# Screening films with (001) faces that contain molybdenum for a target surface energy

Among 13 films with (001) faces that contain molybdenum, the search is for one with a surface energy of 4.02 J/m² within 0.08 J/m², using MACE-MPA-0 calculations in MACE, one candidate at a time. Listed below is the mean nearest-neighbour distance of every candidate, as obtained in earlier calculations.

```
candidate       crystal structure    film  mean nearest-neighbour distance (Å)
CoMo2S4(001)                 C2/m  16.1 Å                                2.288
W2MoSi6(001)                 C2/m  17.9 Å                                2.553
AlMoB(001)                   Cmcm   6.2 Å                                2.120
CrMoSiGe(001)                P2_1  14.5 Å                                2.451
W2Mo5(001)                   C2/m   5.2 Å                                2.588
GaMo4Se8(001)               F-43m  10.1 Å                                2.468
WMo2Si6(001)                 Immm  14.4 Å                                2.571
NiRuMo(001)                  C2/m  12.0 Å                                2.566
Mo(001)                       bcc   6.3 Å                                2.631
MoGe(001)                   P2_13   5.0 Å                                2.535
W3Mo2Si10(001)               Fmmm  11.4 Å                                2.550
W2Mo(001)                  I4/mmm   9.4 Å                                2.710
PtMo(001)                    Pmma   4.9 Å                                2.718
```

Among films with (001) faces that contain molybdenum, a larger mean nearest-neighbour distance has mostly gone with a higher surface energy in earlier results. The choice of candidates follows this trend.

1. The first candidate is GaMo4Se8(001), with a surface energy of 0.38 J/m².
2. With the result too low, W2Mo(001) is chosen for its larger mean nearest-neighbour distance of 2.710 Å. It yields 3.99 J/m².

Here the search stops, since this crystal meets the target within the tolerance.